Searching crystals that contain selenium for a given density of states near the Fermi level

Which of 8 crystals that contain selenium has a density of states near the Fermi level of 1.13 states/eV per atom, within 0.01 states/eV per atom? I calculate the density of states near the Fermi level with r2SCAN in the unnamed code, one candidate at a time. For each candidate I already have the mean atomic mass, shown in the table below.

| candidate | structure | mean atomic mass (u) |
|---|---|---|
| ZnSe | rock salt | 72.18 |
| TiSe2 | rutile | 68.60 |
| BaTiSe3 | P4mm | 84.42 |
| Li2InSbSe4 | I-4m2 | 70.79 |
| BaTiSe3 | cubic perovskite | 84.42 |
| ZnSe | NiAs type | 72.18 |
| IrSe2 | rutile | 116.72 |
| TiSe2 | I4_1/amd | 68.60 |

For crystals that contain selenium, a higher mean atomic mass has mostly gone with a higher density of states near the Fermi level in earlier results, and this guides my choice.

1. I start with TiSe2 (I4_1/amd). The calculation gives 0.23 states/eV per atom.
2. Since the value is too low, I move to IrSe2, whose mean atomic mass is higher at 116.72 u. The result is 1.13 states/eV per atom.

It matches the target of 1.13 states/eV per atom within the tolerance, so this is the crystal I was looking for.